There are 10 candidates, all of them crystals of space group P2_1/c. We want one with an effective hole mass of 2.2 mₑ, accurate to 0.1 mₑ. The calculations use PBE, run in SIESTA. Earlier calculations give the band gap of each candidate. The table below lists these values.

| candidate | band gap (eV) |
|---|---|
| ScTaO4 | 3.639 |
| Na2TaSbO6 | 2.534 |
| MgGeN2 | 2.130 |
| HfSiO4 | 2.990 |
| LaCuS2 | 1.324 |
| PbS2O5 | 3.315 |
| SrMgO4 | 2.425 |
| RuOsP4 | 0.678 |
| BaPO3 | 5.274 |
| PbSe2O5 | 2.427 |

For crystals of space group P2_1/c, earlier results link the band gap to the effective hole mass. A larger band gap mostly comes with a larger effective hole mass. The search follows this trend.

The search begins with RuOsP4, which gives 0.4 mₑ.

We are below the target. We therefore move to a larger band gap. The candidate HfSiO4 has 2.990 eV and gives 2.2 mₑ.

The tolerance is met. We have found the crystal after two runs.